The target is an electron affinity of 4.00 eV, within 0.03 eV. There are 10 films that contain indium to choose from. Candidates are calculated one by one, using WC in GPAW. The structures came from an earlier relaxation. That relaxation used PBEsol. Earlier calculations give the band gap of each candidate. The table lists them.

| candidate | crystal structure | film | band gap (eV) |
|---|---|---|---|
| InTe(110) | C2/m | 8.3 Å | 0.40 |
| GaInAsP(010) | Pm | 18.3 Å | 0.91 |
| Al2GaIn2P5(010) | Cm | 7.9 Å | 1.36 |
| InSb(110) | zinc blende | 18.4 Å | 0.39 |
| AlIn2Sb3(100) | I-4m2 | 4.5 Å | 1.11 |
| In2AsN(11-20) | R3m | 5.8 Å | 0.26 |
| InCu3O2(0001) | R-3m | 13.0 Å | 0.34 |
| GaIn2As2P(010) | Cm | 4.2 Å | 1.66 |
| In2Tl3I5(110) | – | 15 Å, In at the surface | 0.90 |
| Ga3InSbAs3(010) | Cm | 8.3 Å | 0.92 |

Earlier results cover films that contain indium. In them, the electron affinity is mostly smaller where the band gap is larger. This helps decide which candidate to try. In2Tl3I5(110) is calculated first. The result is 4.15 eV. That is too high. So the next crystal should have a larger band gap. The choice is AlIn2Sb3(100), with a band gap of 1.11 eV. It gives 3.63 eV. Use a straight line through the two latest results. It suggests a band gap of about 0.96 eV. The nearest candidate left is Ga3InSbAs3(010), at 0.92 eV. It gives 3.98 eV. That is close enough to 4.00 eV. So this crystal is the answer. It took three runs.